The aim here is to find the biaxial strain in the (001) plane at which the density of TiSiO4 (P2) reaches 2.23 g/cm³ within 0.01 g/cm³, using PBE calculations in VASP. Runs are available at 0, +1.2, +2.4 and +3.6 % and at no other settings, which means the setting in question can only be one of these.

The search begins at 0 %, where the result is 2.32 g/cm³. It is known that stretching a crystal usually lowers its density. With the current value too high, this pointed the search toward +2.4 %, and the run there gave 2.25 g/cm³. A straight line through the last two runs reaches the target at about +3.1 %, so the nearest available setting, +3.6 %, is taken next and gives 2.23 g/cm³. That is close enough to 2.23 g/cm³ to fall within the tolerance, and no further runs were needed.